Among 12 crystals of two elements, we look for one whose band gap is 0.870 eV, to within 0.200 eV. Each candidate is calculated separately with r2SCAN+D4, using the unnamed plane-wave code. The crystal structures were not relaxed with the same method. That step had already been done with r2SCAN. Below, the candidates are listed with their mean atomic mass, which we know beforehand.

| candidate | mean atomic mass (u) |
|---|---|
| Cu2O (Pn-3m) | 47.70 |
| CdTe (R3m) | 120.00 |
| RbAu5 (P6/mmm) | 178.39 |
| LuTe2 (P4/nmm) | 143.39 |
| ZnS (P6_3mc) | 48.72 |
| Al2O3 (C2/m) | 20.39 |
| CdS (R3m) | 72.23 |
| AlAg8 (I4/mmm) | 98.88 |
| LuS2 (P4/nmm) | 79.70 |
| Lu2O3 (C2/m) | 79.59 |
| MgS2 (R-3m) | 29.48 |
| LuO2 (P4/nmm) | 68.99 |

The choice is guided by what earlier results show for crystals of two elements. Within this group, a higher mean atomic mass mostly comes with a smaller band gap. We start the search with LuO2 and obtain 0.000 eV. This is too low, so we turn to a crystal with a lower mean atomic mass: Cu2O, whose mean atomic mass is 47.70 u. It gives 0.794 eV. Since this falls within the tolerance, this crystal is the answer, found after two runs.